PBE calculations in VASP 6.6.1 are used to find the biaxial strain in the (010) plane at which the density of states near the Fermi level of W2MoN3 (Amm2) equals 0.590 states/eV per atom to within 0.004 states/eV per atom. Runs are available at -3, -1.5, 0, +1.5 and +3 % and at no other settings.

Starting at 0 %, we get a result of 0.535 states/eV per atom. This is too low. With a single run we cannot tell which direction to move, so a second run is made at -1.5 %. It gives 0.513 states/eV per atom. A straight line through the last two runs reaches the target at about +3.7 %. The nearest available setting is +3 %, which gives 0.590 states/eV per atom. With this result inside the tolerance, we stop after three runs.